Finding the biaxial strain in the (100) plane at which CaMgF4 (P4/mmm) reaches a target volume per atom

We look for the biaxial strain in the (100) plane at which CaMgF4 (P4/mmm) has a volume per atom of 12.365 Å³. A difference of 0.030 Å³ is allowed. The runs use PET-OMat-S in UPET 0.3.1. The choice is limited to -2, -1, 0, +1 and +2 %. A run at a setting in between is not possible.

At +2 %, the first run gives 12.443 Å³. With the value too high, and knowing that stretching a crystal usually gives it more volume, we choose +1 %. This run gives 12.311 Å³. The search ends without a match. The settings +1 % and +2 % are next to each other, and 12.365 Å³ lies between their results. Both miss the tolerance. +1 % comes closest, at 12.311 Å³. Linear interpolation between the two gives about +1.4 %.